Here the search runs over 10 films with (110) faces, seeking an electron affinity of 3.93 eV within 0.08 eV. We compute one candidate at a time, with r2SCAN in GPAW.

From earlier calculations, the candidates have these values of band gap:

| candidate | crystal structure | film | band gap (eV) |
|---|---|---|---|
| SrCaTe2(110) | P4/mmm | 9.7 Å | 2.3 |
| ZrSiO4(110) | I4_1/amd | 4.7 Å | 4.4 |
| Rb2SiF6(110) | Fm-3m | 8.9 Å | 7.6 |
| Ge(110) | diamond | 18.3 Å, H-capped | 0.7 |
| MgTe2(110) | Pa-3 | 5.0 Å | 1.3 |
| BAs(110) | zinc blende | 15.2 Å | 0.5 |
| TlBi(110) | zinc blende | 4.8 Å | 0.5 |
| SnC(110) | zinc blende | 8.9 Å, H-capped | 2.1 |
| Mg2SeS(110) | P4/mmm | 13.3 Å | 3.0 |
| NaBr(110) | rock salt | 4.2 Å | 4.7 |

For films with (110) faces, previous results suggest that the electron affinity is mostly smaller where the band gap is larger. The choice is guided by this. For the first candidate, Mg2SeS(110), the calculation gives 2.70 eV. The value is below the target, so we turn to a crystal with a smaller band gap. For BAs(110), at 0.5 eV, the result is 4.75 eV. Fitting a straight line to the last two results gives a band gap of about 1.5 eV for the target. The best match left is MgTe2(110), with 1.3 eV, and it gives 3.93 eV. Since the result lies within the tolerance, this is the crystal sought and no further candidates need checking.